We search 11 crystals that contain thulium for a volume per atom of 16.4 Å³, allowing a tolerance of 0.3 Å³. Each candidate is treated individually with VASP at the PBE level. The following table gives the known mean atomic mass for all candidates.

| candidate | structure | mean atomic mass (u) |
|---|---|---|
| Tm6Hf3V4Pt | P6_3/mmc | 139.1 |
| LiTmNi | P-62m | 78.2 |
| TmNiP | P6_3/mmc | 86.2 |
| TmFeB4 | Pbam | 44.7 |
| Tm12Mg2V2Fe | I4/mmm | 131.4 |
| Tm2Ni3Si5 | Ibam | 65.4 |
| PrTmMn7P4 | Pmn2_1 | 62.9 |
| TmCoSn | Pnma | 115.5 |
| Tm2Co3PtSi4 | P-4m2 | 82.2 |
| Tm2CoB4 | Ibam | 62.9 |
| TmAl8Ni4 | I4/mmm | 47.7 |

Within crystals that contain thulium, a higher mean atomic mass has mostly been found together with a larger volume per atom in previous results, and this observation informs which candidate is examined next.

1. The initial candidate, TmFeB4, returns a volume per atom of 9.2 Å³.
2. This result is too low, so a crystal with a higher mean atomic mass is chosen next: TmNiP, with a mean atomic mass of 86.2 u. It gives 16.4 Å³.

Accordingly, this is the crystal in question, and the search ends here.